For YScIn2N4 (Pmmm), the strain along [001] under uniaxial stress is to be found at which the maximum zone-centre phonon frequency without LO shift comes to 546 cm⁻¹ ± 2 cm⁻¹. Each setting is calculated with PBEsol in VASP 6.6.1. Calculations are available only at the following settings: 0, +1, +2 and +3 %.

The first run, at 0 %, gives 566 cm⁻¹. The value obtained at the extreme setting used first is too high. This leaves only the settings on one side to be examined, beginning with +1 %, for which the calculation gives 556 cm⁻¹. From the last two results a linear estimate of +2.0 % follows. The nearest available setting to this is +2 %, which gives 546 cm⁻¹. With this the target of 546 cm⁻¹ is met within the tolerance, and the search is complete.

The table below lists all runs described above, in the order in which they were carried out.

```
strain (%)  max. phonon at Γ, no LO shift (cm⁻¹)
0                                            566
1                                            556
2                                            546
```